At which strain along [1-100] under uniaxial stress does the transverse strain of HgCdSe2 (P3m1) reach 0.60 %, within 0.08 %? Calculations with PBE in VASP 6.6.1 answer this. Runs are possible at -2.4, -1.2, +1.2 and +2.4 % and at no other setting.

The first run, at −2.4 %, gives 0.85 %.

The value so far is too high. Since a crystal that is stretched in one direction usually shrinks across it, the next setting to try is −1.2 %, which gives 0.43 %. The search ends without a match. The results for −2.4 % and −1.2 %, which sit next to each other among the available settings, lie on either side of 0.60 %, and neither is within the tolerance. The best of them is −1.2 % with 0.43 %. A straight line between them meets the target near −1.7 %.